The aim is to find the pressure at which the maximum zone-centre phonon frequency without LO shift of N (Pa-3) reaches 2433.3 cm⁻¹, to within 0.8 cm⁻¹. This is answered with r2SCAN+D3(BJ) calculations in the unnamed code. Runs may be carried out at 0, 1.5, 3 and 4.5 GPa, and at no other settings.

Starting at 0 GPa yields 2416.7 cm⁻¹. Next is 1.5 GPa, which gives 2423.3 cm⁻¹. It was chosen because the first run, at an extreme of the range, gave a value below the target, so only one side of the range was left to search. The last step went the right way but not far enough, so the next run is at 4.5 GPa, further on. It gives 2433.6 cm⁻¹. With this the target of 2433.3 cm⁻¹ is met to within tolerance, and no further runs are needed. An interpolation between runs places the exact value of 2433.3 cm⁻¹ at around 4.41 GPa.

The runs described above are listed in the table below in the order in which they were carried out.

```
pressure (GPa)	max. phonon at Γ, no LO shift (cm⁻¹)
0	2416.7
1.5	2423.3
4.5	2433.6
```